**Setting the in-plane stress of BaSrZr2O6 (P4/mmm) through the choice of biaxial strain in the (001) plane**

Using Quantum ESPRESSO with PBEsol, we change the biaxial strain in the (001) plane for BaSrZr2O6 (P4/mmm) until its in-plane stress lies within 0.600 GPa of -3.017 GPa. The available settings are -1.5, -0.75, +0.75 and +1.5 %, and no others.

The run at -1.5 % comes first and returns -6.093 GPa.

So far the result is too low, and more stretching needs more tensile stress. The search therefore moves to -0.75 % and obtains -2.926 GPa. The result is close enough to -3.017 GPa, and the search ends here.